Here is a search problem. Which of these 13 crystals of space group R-3m has a formation energy of -2.13 eV/atom to within 0.08 eV/atom? We answer it with Quantum ESPRESSO at the PBEsol level, one candidate after another. We start from the mean nearest-neighbour distance of the candidates, which earlier calculations provide:

| candidate | mean nearest-neighbour distance (Å) |
|---|---|
| Zr2CO | 2.28 |
| NiAuS2 | 2.27 |
| Li3Fe3PtO8 | 2.04 |
| CaGa2 | 2.78 |
| MgTc4O8 | 2.04 |
| TiIrSi4 | 2.48 |
| Sr3Tc2O8 | 1.96 |
| NiGe | 2.47 |
| RbLaSe2 | 3.11 |
| NbW4 | 2.74 |
| Nb2V2WC5 | 2.14 |
| TiCrC2 | 2.06 |
| Mg2Al3GaO8 | 1.93 |

Earlier results for crystals of space group R-3m show that those with a larger mean nearest-neighbour distance mostly have a higher formation energy. We use this to guide the choice.

Our first calculation is for Nb2V2WC5, and it gives a formation energy of -0.41 eV/atom. Too high a result points to a smaller mean nearest-neighbour distance, and Mg2Al3GaO8, at 1.93 Å, is calculated next, yielding -2.84 eV/atom. The last two results define a straight line that meets the target at a mean nearest-neighbour distance of around 1.99 Å. The nearest remaining crystal is Sr3Tc2O8 (1.96 Å), which gives -2.11 eV/atom. That matches the target of -2.13 eV/atom, so the search ends with this crystal.